Among 9 crystals of space group Pbcn, one with a shear modulus of 217.5 GPa to within 5.0 GPa is sought. Each candidate in turn is calculated with PBEsol in the unnamed plane-wave code.

Earlier calculations give the volume per atom of each candidate, as listed below.

\begin{tabular}{lr}
\hline
candidate & volume per atom (Å³) \\
\hline
ZnF2 & 11.40 \\
NbAlO4 & 10.02 \\
SiO2 & 7.71 \\
TiO2 & 10.14 \\
Al2O3 & 8.37 \\
ZnTe2O5 & 14.46 \\
MgF2 & 10.83 \\
SnO2 & 11.93 \\
GeO2 & 9.23 \\
\hline
\end{tabular}

Since earlier results for crystals of space group Pbcn mostly pair a larger volume per atom with a lower shear modulus, the candidates are chosen accordingly. The calculation for the first candidate, TiO2, yields 88.0 GPa. Too low a result calls for a smaller volume per atom. The choice falls on SiO2, whose volume per atom is 7.71 Å³, and it gives 220.5 GPa. The search ends with SiO2, whose value of 220.5 GPa lies within the tolerance, after two runs.